# Cs2SnBrCl5 (I4mm): determination of the thickness of a film with (100) faces required for a specified band gap

At what thickness of a film with (100) faces does Cs2SnBrCl5 (I4mm) have a band gap of 2.396 eV, within 0.020 eV? This is determined by calculation, using PBEsol in VASP. Only the settings 3.7, 7.4, 11.1 and 14.8 Å are available for calculation.

The first run, at 14.8 Å, gives 2.340 eV.

The first result, taken at the end of the range, falls short of the target. That leaves settings on one side only, and 7.4 Å is tried next, giving 2.605 eV.

The target lies between the results at 7.4 Å and 14.8 Å, so the next run was at 11.1 Å, between them. It gives 2.403 eV.

That is close enough to the target, and the search stops at this point.

The runs described above are listed below in the order in which they were carried out.

| thickness (Å) | band gap (eV) |
|---|---|
| 14.8 | 2.340 |
| 7.4 | 2.605 |
| 11.1 | 2.403 |